This memo describes a search among 9 films that contain fluorine for one with an electron affinity of 1.77 eV, within 0.08 eV. Candidates are calculated one by one with HSE06 in VASP. The geometries were taken from an earlier relaxation with PBEsol. The following table summarises the band gap of the candidates, taken from earlier calculations.

```
candidate,crystal structure,film,band gap (eV)
K2AgF3(110),–,"11 Å, Ag at the surface",3.872
Cs3H3Br2F4(100),–,"9 Å, Br at the surface",5.289
Mg3HF5(110),–,"10 Å, H at the surface",4.904
SnPbF4(001),–,"8 Å, Sn at the surface",4.950
Sc3C2F(11-20),P-3m1,8.3 Å,1.112
CsHClF(010),Ima2,10.3 Å,6.324
NaAsBrF5(001),–,"8 Å, Br at the surface",4.499
Cs2WCl4F2(110),–,"7 Å, F at the surface",0.834
BaCdAsF(100),P4/nmm,13.1 Å,1.667
```

For films that contain fluorine, earlier results indicate that the electron affinity is mostly smaller where the band gap is larger. This trend is used to select the next candidate.

The first candidate is K2AgF3(110), whose electron affinity comes out as 3.70 eV.

Since the result exceeds the target, the next candidate should have a larger band gap. This is Cs3H3Br2F4(100) (5.289 eV), which gives 1.84 eV.

This crystal matches the target of 1.77 eV within the tolerance. The search ends after two runs.